This memo tracks a search on Ni3Pt5Si6Ge2 (Pm). The strain along [100] under uniaxial stress is varied until the transverse strain is 0.40 % within 0.09 %. All runs use PBE in VASP. Runs are possible at -2.4, -1.2, +1.2 and +2.4 % only.

At +2.4 %, the first calculation gives -0.86 %.

It is known that a crystal that is stretched in one direction usually shrinks across it. The value is too low, so +1.2 % is the next setting. It gives -0.44 %.

A linear estimate puts the target near -1.2 %. The run at -1.2 %, the nearest available, gives 0.43 %.

This is within the tolerance. The search ends after three runs.